The aim of this search is the biaxial strain in its plane that brings the film height of Nb2CO2 (single layer) to 4.682 Å within 0.009 Å. All runs use PBE in Quantum ESPRESSO 7.5. I have set up calculations at -2, -1, 0, +1 and +2 % only. Settings between these values are not possible.

My first calculation was at -2 %. The result is 4.733 Å. Since the first value, taken at one end of the available settings, was too high, the remaining candidates all lie on a single side. Next comes -1 %, and it gives 4.688 Å. This meets the target within the tolerance, so I concluded the search after two runs.